# A target band gap among crystals that contain bismuth

Calculations with HSE06@PBE in GPAW are used to find which of 14 crystals that contain bismuth reaches a band gap of 0.9 eV, within 0.2 eV. We go through the candidates one by one. The atomic positions and cell shapes had already been relaxed with PBEsol. The present calculations start from those structures. The table below gives the mean atomic mass of each candidate, which is known in advance.

| candidate | structure | mean atomic mass (u) |
|---|---|---|
| CsKAgBiBr6 | F-43m | 97 |
| K2NaBiF6 | P4/mmm | 42 |
| NaHf2BiO6 | I-42m | 68 |
| Ba2TaBiO6 | Pmm2 | 76 |
| GaBiO3 | cubic perovskite | 65 |
| Bi3SbTe5Se | Cm | 147 |
| Al8BiAs7 | Pmm2 | 59 |
| Bi2Se2O | P4/nmm | 118 |
| K2BiPCO7 | P2_1/m | 37 |
| SrCdBiF | P4/nmm | 107 |
| LiSn2BiO6 | R3 | 55 |
| BiPO4 | Cmcm | 51 |
| NbBiO4 | P-4m2 | 61 |
| Cs3Bi2Br9 | P-3m1 | 110 |

In earlier results for crystals that contain bismuth, crystals with a higher mean atomic mass mostly show a smaller band gap. The choice of candidate follows this trend.

We start the search with Ba2TaBiO6 and obtain 3.0 eV. Too high. To bring the value down, we move to a higher mean atomic mass. The next candidate is Bi2Se2O with 118 u, and it gives 1.0 eV. That value is near enough to the target, and we stop here with this crystal.